There are 12 crystals of space group C2/m to choose from. We look for one with an effective hole mass of 1.638 mₑ, within 0.050 mₑ. The effective hole mass is calculated with LDA in SIESTA, one candidate at a time. The crystal structures were relaxed beforehand with PBE.

Earlier calculations give the band gap of every candidate. These values are listed below.

```
candidate,band gap (eV)
MgZn2SnO4,1.2
Si6GeSnO16,2.9
Sc10GaInN12,0.3
LiNbO3,3.5
Sc3Al2N5,0.4
MnPbS2,0.4
Zn2CdSnO4,0.9
ScInN2,1.1
CsLi2AuS2,2.4
Li2TaNbO6,3.6
KZr2BiO6,2.9
Sc3InN4,0.9
```

We know something about crystals of space group C2/m from earlier results. Their band gap and effective hole mass mostly rise together. So a candidate with a larger band gap likely has a larger effective hole mass.

1. The first candidate is Sc3Al2N5. Its effective hole mass comes out as 0.418 mₑ.
2. We are below the target. Next is Si6GeSnO16, with a larger band gap of 2.9 eV. Its result is 1.297 mₑ.
3. This is too low. So we pick a crystal with a larger band gap: Li2TaNbO6, with 3.6 eV. It gives 1.596 mₑ.

This crystal meets the tolerance. The search ends after three runs.